**Search over pressure for a target lattice parameter a in ZnSnO2 (P4mm)**

Calculations with LDA in SIESTA were used to establish at which pressure the lattice parameter a of ZnSnO2 (P4mm) comes to 3.8017 Å, with a tolerance of 0.0010 Å. The runs are restricted to the settings 0, 1.5, 3 and 4.5 GPa.

The search was started at 0 GPa, where a value of 3.8285 Å was obtained. Because pressure usually shortens the lattice parameters, a result that is too high indicates on which side the next setting lies. 3 GPa was therefore run, giving 3.8098 Å. A linear estimate from the last two results places the target near 4.3 GPa. The closest available setting is 4.5 GPa, which gave 3.8023 Å. This is within the tolerance of the target, and the search was ended after three runs.